The task is to find the biaxial strain in the (001) plane that gives Cd2TeSe (P-4m2) a band gap of 0.30 eV. The result may differ from the target by 0.01 eV. Each run uses PBE in VASP 6.6.1. We can run calculations at the following settings only: -4.5, -3, -1.5 and 0 %.

The first setting tried is 0 %. The calculation gives 0.40 eV. With the starting setting at the edge of what is available and its result above the target, the search can only proceed in one direction. It moves to -1.5 %, where the calculation returns 0.37 eV.

A straight line through the two latest runs suggests about -5.0 %. The run is made at -4.5 %, the closest available setting. It gives 0.28 eV. The target falls between the runs at -4.5 % and -1.5 %. A run at -3 %, which lies in between, gives 0.33 eV. No available setting meets the target. The results for -4.5 % and -3 % lie on either side of 0.30 eV. Both miss the tolerance. The closest is -4.5 %, which gives 0.28 eV. Straight-line interpolation puts the target at about -3.9 %.